The aim is to identify which of 9 crystals that contain germanium has a shear modulus of 72.79 GPa, within 3.00 GPa. The shear modulus is calculated for one candidate at a time, using PET-OMat-S in UPET 0.3.1.

The following table gives the formation energy of each candidate, taken from previous calculations.

\begin{tabular}{lrr}
\hline
candidate & structure & formation energy (eV/atom) \\
\hline
Si6GeSn5 & P31m & 0.12 \\
Zr3Ti2Ge3 & P6\_3/mcm & -0.81 \\
SiGeSn2 & I2\_12\_12\_1 & 0.09 \\
MgCo6Si4Ge2 & P3m1 & -0.37 \\
MgZnSiGeN4 & P1 & -0.73 \\
Pd2SiGe & P2\_1/m & -0.49 \\
NiPdGe & Pmn2\_1 & -0.36 \\
Li2CdSiGe2 & R3m & -0.10 \\
SiGeSn3 & Pm & 0.09 \\
\hline
\end{tabular}

The selection of candidates is guided by earlier results for crystals that contain germanium, in which a higher formation energy mostly goes with a lower shear modulus. The first calculation is carried out for NiPdGe and yields a shear modulus of 23.31 GPa. This is too low, so a crystal with a lower formation energy is chosen next: Zr3Ti2Ge3, with a formation energy of −0.81 eV/atom. It gives 72.53 GPa. This crystal is therefore the one sought, and the search ends after two runs.